**Searching among crystals of space group Cm that contain phosphorus for a wanted minimum direct gap**

The task is to pick, from 12 crystals of space group Cm that contain phosphorus, the one whose minimum direct gap is 1.74 eV within 0.07 eV. We work through the candidates one by one, using mBJ in VASP. The geometry of each crystal comes from an earlier relaxation with PBEsol, a separate method. For every candidate, the mean atomic mass is already known. The table lists it.

| candidate | mean atomic mass (u) |
|---|---|
| GaPN2O | 29 |
| In6SbAsP4 | 84 |
| Ga6SbAsP4 | 62 |
| GaAlP2 | 40 |
| AlGaIn2P4 | 56 |
| AlInP2 | 51 |
| Al6SbAsP4 | 40 |
| Al3In3Sb3As2P | 81 |
| AlGa3In2P6 | 54 |
| Al5GaSb4P2 | 63 |
| AlIn2P3 | 58 |
| NaLiP2Se4 | 51 |

When we look at earlier results for crystals of space group Cm that contain phosphorus, a higher mean atomic mass tends to go with a smaller minimum direct gap. That gives us a sensible way to choose. Starting with AlIn2P3, we get a minimum direct gap of 2.25 eV. To bring the value down toward the target, we try Al5GaSb4P2, with a higher mean atomic mass of 63 u. The result is 1.10 eV. A linear estimate from the last two results suggests a mean atomic mass of about 60 u. Among the crystals still left, Ga6SbAsP4 is nearest, at 62 u. Its result is 1.68 eV. This is within the tolerance of the target, so this crystal is the one we were looking for.